The aim is to find, among 9 single layers, one whose electron affinity is 3.55 eV to within 0.05 eV. Each candidate is calculated in turn with PBE+D4, using VASP 6.6.1.

We already have the band gap for all candidates from earlier calculations. Here they are:

| candidate | band gap (eV) |
|---|---|
| Bi2S3 | 1.140 |
| Sb2Se3 | 0.587 |
| GaInSeS | 1.306 |
| Bi2Se2S | 0.983 |
| P | 0.734 |
| InTe | 1.636 |
| AgI | 2.061 |
| GaTe | 1.555 |
| Bi2Se3 | 0.937 |

Earlier results for single layers show that those with a larger band gap mostly have a smaller electron affinity, which helps choose where to look next.

The first candidate is Bi2S3, and its electron affinity comes out as 5.27 eV. Being too high, this points towards a larger band gap. The candidate AgI, with a band gap of 2.061 eV, gives 3.55 eV. This is the crystal we were looking for, so the search stops here.